## A search over the strain along [0001] under uniaxial stress for the density of Y2C (R-3m)

At which strain along [0001] under uniaxial stress does the density of Y2C (R-3m) come to 4.639 g/cm³, within 0.010 g/cm³? This is determined here with PET-OMat-S calculations carried out in UPET. Runs can be carried out only at -3, -1.5, 0, +1.5 and +3 %, so the answer has to be found among these settings.

The search begins at +3 %, where the result is 4.484 g/cm³. So far the value is too low. Since stretching a crystal usually lowers its density, the next setting should lie on the side that corrects this, and 0 % was chosen. It gave 4.587 g/cm³. Drawing a straight line through the last two runs places the target near −1.5 %. The closest setting that can be used is −1.5 %, and there the result is 4.635 g/cm³. This is within the tolerance, and the search ends here after three runs.